## Sifting through films that contain silicon in pursuit of a given density of states near the Fermi level

We look for a crystal with a density of states near the Fermi level of 0.436 states/eV per atom, within 0.020 states/eV per atom, among 13 films that contain silicon, calculating one candidate after another with r2SCAN in VASP.

Previous calculations supply the mean nearest-neighbour distance of all the candidates, gathered in the table below.

```
candidate,crystal structure,film,mean nearest-neighbour distance (Å)
TiSi2(001),Cmcm,7.1 Å,2.4512
Si3Ge4C(11-20),P3m1,5.6 Å,2.2231
CoNiSi2(001),P2_1,4.4 Å,2.2643
TaSi2C3(11-20),P3m1,5.6 Å,1.7582
PdRuSiGe(100),P2_1,9.6 Å,2.4623
TaWSi(010),Ima2,12.0 Å,2.5415
HfVSi(100),P4/nmm,5.4 Å,2.5623
ZrTiSi3Ge(100),C2,6.5 Å,2.5340
NbSi2(0001),P6_222,11.0 Å,2.5776
NbWSi4(100),Cmmm,6.9 Å,2.5633
TiNbSi4(001),C2/m,14.3 Å,2.4783
TiTaSi4(110),F222,8.3 Å,2.5081
NiSi(101),P4/mmm,10.1 Å,2.3994
```

Among films that contain silicon, a larger mean nearest-neighbour distance has usually gone hand in hand with a higher density of states near the Fermi level. That pattern steers the search.

The search opens with ZrTiSi3Ge(100), and the result is 0.548 states/eV per atom.

The last result is too high. Going to a smaller mean nearest-neighbour distance means TiSi2(001), with 2.4512 Å, and its result is 0.421 states/eV per atom.

This crystal is the one the search set out to find.